Calculations with r2SCAN, performed in the unnamed code for one candidate at a time, are used to find which of 10 crystals that contain zirconium has a longitudinal speed of sound of 4.3 km/s to within 0.2 km/s.

The following table gives the known mean atomic mass for every candidate.

```
candidate           mean atomic mass (u)
ZrIr3 (Cu3Au type)                 167.0
BaZrSe3 (Pnma)                      93.1
Zr2InC (P6_3/mmc)                   77.3
ZrHf2C2N (P-3m1)                    81.0
Zr2TiNbN4 (P-6m2)                   47.4
ZrPt8 (I4/mmm)                     183.5
Zr5Sn3 (P6_3/mcm)                  101.5
Zr2GeSnO8 (I-42m)                   41.8
ZrC (rock salt)                     51.6
ZrHf2SnO8 (Cm)                      57.9
```

Since earlier results for crystals that contain zirconium show a lower longitudinal speed of sound mostly where the mean atomic mass is higher, the candidates are chosen with this in view.

For Zr2GeSnO8, the first candidate, the longitudinal speed of sound comes out as 7.1 km/s. This is too high, so a crystal with a higher mean atomic mass is taken next. The choice is Zr5Sn3, with a mean atomic mass of 101.5 u, and it gives 5.1 km/s. The value is above the target. A higher mean atomic mass is therefore sought, and ZrIr3 (167.0 u) is calculated next, giving 5.3 km/s. The value obtained for ZrIr3 runs counter to the rule of thumb and lies further from the target. Other influences besides the mean atomic mass are thus at work, and the search goes on. As the result exceeds the target, the next candidate should have a higher mean atomic mass. ZrPt8, at 183.5 u, is chosen and yields 4.4 km/s. It is thus the crystal that was sought, and the search ends here.